## Tuning the density of CoNi3Si8 (Pmmm) by biaxial strain in the (001) plane

For CoNi3Si8 (Pmmm), the biaxial strain in the (001) plane that gives a density of 4.967 g/cm³, within 0.010 g/cm³, is sought with r2SCAN calculations in the unnamed plane-wave code. Runs can be made at -2, -1, 0, +1 and +2 % and at no other settings.

Starting at −1 % gives 5.056 g/cm³. The value so far is too high. Since stretching a crystal usually lowers its density, the next run uses 0 %, which gives 4.989 g/cm³.

The step helped but fell short. A run further on, at +1 %, yields 4.927 g/cm³. The target of 4.967 g/cm³ lies between the results for 0 % and +1 %, the two neighbouring settings, and is matched by neither within tolerance, so no setting is found. 0 % is closest, with 4.989 g/cm³. A linear estimate between them gives about +0.4 %.